### Searching among crystals that contain cadmium for a target maximum zone-centre phonon frequency without LO shift

Which of these 11 crystals that contain cadmium has a maximum zone-centre phonon frequency without LO shift of 456.9 cm⁻¹, within 30.0 cm⁻¹? To answer that, the candidates were calculated one at a time with SevenNet-0 in SevenNet 0.13.0. The mean atomic mass of every candidate was known beforehand. Here it is:

```
candidate          structure  mean atomic mass (u)
CsCdF3      cubic perovskite                 60.46
CdO                 wurtzite                 64.20
Cd2Pd                 I4/mcm                110.41
ZrHfCd2O6               I4/m                 59.05
MgCdSi                 I-4m2                 54.93
LiCdF3      cubic perovskite                 35.27
CsCdI3      cubic perovskite                125.20
MgCdB4C4                P2/m                 22.80
ScCd2Ru              Heusler                 92.71
CdPbO3                   R-3                 73.52
MgZnCd3Te5               R3m                106.49
```

The choice is guided by earlier results for crystals that contain cadmium: in those, a higher mean atomic mass mostly came with a lower maximum zone-centre phonon frequency without LO shift.

For the first run I took MgCdSi, and the result is 293.0 cm⁻¹.

This is less than the target, which points toward a lower mean atomic mass. LiCdF3, with 35.27 u, gives 436.9 cm⁻¹.

This is close enough to the target of 456.9 cm⁻¹, so the search ends here, after two runs.